The goal was to identify which of 12 crystals that contain tantalum has a density of 15.766 g/cm³ to within 0.300 g/cm³. For this purpose, the density was calculated with HSE06 in the unnamed plane-wave code, one candidate after another. The known values of the mean atomic mass for the candidates are collected in the following table.

| candidate | mean atomic mass (u) |
|---|---|
| TaNbW2 (Heusler) | 160.4 |
| ZrTaSi (P4/nmm) | 100.1 |
| TiTa4Mo (C2/m) | 144.6 |
| TiTa8NbMo2 (P-1) | 148.4 |
| Ba2TaFeO6 (Fm-3m) | 60.7 |
| Ta3Pd (Pm-3n) | 162.3 |
| Ta2Co (I4/mcm) | 140.3 |
| TaNbN2 (Pmma) | 75.5 |
| TaMoN2 (Pmma) | 76.2 |
| TiTaSi (P-62m) | 85.6 |
| Ta4Al3 (P6/mmm) | 115.0 |
| Ba2TaBiO6 (C2/m) | 76.1 |

Among crystals that contain tantalum, earlier results indicate that a higher mean atomic mass is mostly accompanied by a higher density. This relation was used to select the next candidate.

The initial calculation, for Ta2Co, gives 15.293 g/cm³. The value falls short of the target, and we therefore selected TiTa4Mo, whose mean atomic mass of 144.6 u is higher. Its calculation gives 13.755 g/cm³. The value for TiTa4Mo departs further from the target, against the expected trend, so the mean atomic mass evidently does not determine the outcome on its own. We nevertheless continued the search. As the value lies below the target, the search continued with Ta3Pd, which has a higher mean atomic mass of 162.3 u and gives 15.664 g/cm³. This crystal is therefore the one sought, and the search ended after three runs.